## Determination of the pressure at which BaCaHf2O6 (I-42m) reaches a specified band gap

At which pressure does the band gap of BaCaHf2O6 (I-42m) come to 4.10 eV, to within 0.01 eV? Calculations with PW91 in SIESTA are used to answer this. Calculations are available only at the following settings: 0, 1.5, 3 and 4.5 GPa.

Starting at 0 GPa, the value obtained is 4.03 eV.

At the extreme setting used first, the value was too low. This leaves only the settings on one side to be tried. The run at 3 GPa gives 4.09 eV.

This is close enough to the target of 4.10 eV to satisfy the tolerance. The search therefore ends, having required two runs.